## Crystals that contain lithium: selection by minimum direct gap

Among 12 crystals that contain lithium, one with a minimum direct gap of 3.44 eV (tolerance 0.10 eV) is sought. Candidates are calculated one by one using revTPSS in VASP. The geometries were taken from a previous relaxation with PBEsol.

The mean atomic mass is already known for all candidates and is listed as follows.

| candidate | mean atomic mass (u) |
|---|---|
| LiAlO2 (P4_12_12) | 16 |
| LiNbCl6 (R-3) | 39 |
| LiNbBr6 (R-3) | 72 |
| LiInSe2 (R-3m) | 70 |
| LiNbF6 (R-3) | 27 |
| KLiBi2O6 (R32) | 56 |
| Li2NbSbO6 (R-3) | 32 |
| Li2NbBiO6 (R3) | 41 |
| RbLiTaNbO6 (R3m) | 46 |
| CsLiTaNbO6 (R3m) | 51 |
| Li8SiO6 (P6_3cm) | 12 |
| Li2TaNbO6 (R-3) | 38 |

In earlier results for crystals that contain lithium, mean atomic masses and minimum direct gaps mostly moved in opposite directions: a higher mean atomic mass, a smaller minimum direct gap. This trend guides the selection here.

1. The first candidate is LiNbBr6. Its minimum direct gap comes out as 1.40 eV.
2. Too low. Moving to a lower mean atomic mass, RbLiTaNbO6 (46 u) is calculated and yields 2.69 eV.
3. Fitting a straight line to the last two results gives a mean atomic mass near 31 u. Li2NbSbO6, with 32 u, is closest among those left and returns 3.44 eV.

The search ends here with this crystal. Total: three runs.